Which of these 8 crystals of space group R-3m that contain nitrogen has an elastic constant C33 of 626 GPa, within 7 GPa? I answered this with PBEsol calculations in the unnamed plane-wave code, one candidate after another. Earlier calculations give the following volume per atom for the candidates:

| candidate | volume per atom (Å³) |
|---|---|
| Sc3InN4 | 11.496 |
| Si3Ge3N8 | 9.115 |
| CdGeN2 | 15.896 |
| YHfN2 | 12.623 |
| Hf2AlN | 15.485 |
| AlIn3N4 | 11.488 |
| YSc2Ga2N5 | 11.046 |
| Sc2AlInN4 | 10.803 |

For crystals of space group R-3m that contain nitrogen, earlier results suggest that the elastic constant C33 is mostly lower when the volume per atom is larger. I pick the next candidate with this in mind.

The first candidate is Sc2AlInN4, and its elastic constant C33 comes out as 423 GPa. The result is too low. Next is Si3Ge3N8, whose volume per atom is smaller at 9.115 Å³, and it gives 629 GPa. I stopped here, since this crystal fits the target of 626 GPa.